We wanted to find the biaxial strain in the (010) plane at which the density of Ga2B3N5 (Cm) came to 4.989 g/cm³, within 0.010 g/cm³, and answered this with r2SCAN calculations in VASP. The available settings were -1.5, -0.75, 0, +0.75 and +1.5 %, and no calculations were made between or beyond them.

A first run was made at 0 %. It gave 5.108 g/cm³. At this stage the value was too high. It is known that stretching a crystal usually lowers its density. The search therefore continued with +0.75 %, and the result was 5.048 g/cm³.

According to a straight line through the two latest points, the target lay near +1.49 %. A run at +1.5 %, as close to this as possible, gave 4.988 g/cm³. The value was within the tolerance of the target, which ended the search.